Determination of the biaxial strain in the (0001) plane required for a target volume per atom in YAlO3 (R-3c)

Calculations at the MACE-MPA-0 level with MACE were used to find the biaxial strain in the (0001) plane for which the volume per atom of YAlO3 (R-3c) equals 10.538 Å³ to within 0.010 Å³. The available settings are restricted to -0.5, 0, +0.5 and +1 %.

A value of 10.378 Å³ resulted from the initial run at 0 %.

The value obtained so far was too low. Since stretching a crystal usually gives it more volume, the search moved to +1 %, which gave 10.538 Å³.

The target of 10.538 Å³ is thus met within the tolerance, and the search was concluded after two runs.